Which of 17 crystals of space group I-4 had a formation energy of -0.5672 eV/atom, to within 0.0900 eV/atom, was determined by calculating one candidate at a time with r2SCAN in the unnamed plane-wave code.

The following table gives the volume per atom of the candidates, as found in earlier calculations.

```
candidate    volume per atom (Å³)
Mg2GeSnP4                   23.52
ZnCu2PbSe4                  23.92
LiIn2AgS4                   23.73
Li2BeSnS4                   19.72
Li2CdSiTe4                  31.15
YV2GaO8                     10.79
SrCaTiPtO6                  11.76
Zn2GaPN4                    10.60
Mg2SiGeN4                   11.12
AlGaCu2Te4                  27.37
Si5GeN8                      9.82
K2GaInS4                    27.05
Hg2GeSnAs4                  26.94
Na2GaInS4                   24.62
CdCuAgSiTe4                 29.68
Li2GaInS4                   21.39
ZnCu2GeTe4                  27.18
```

In earlier results for crystals of space group I-4, those with a larger volume per atom had mostly shown a higher formation energy. The candidates were selected on this basis.

The first candidate, K2GaInS4, gave a formation energy of -1.1782 eV/atom.

A result that low called for a larger volume per atom. The next candidate, Li2CdSiTe4, with a volume per atom of 31.15 Å³, gave -0.6387 eV/atom.

This crystal met the tolerance, and the search stopped after two runs.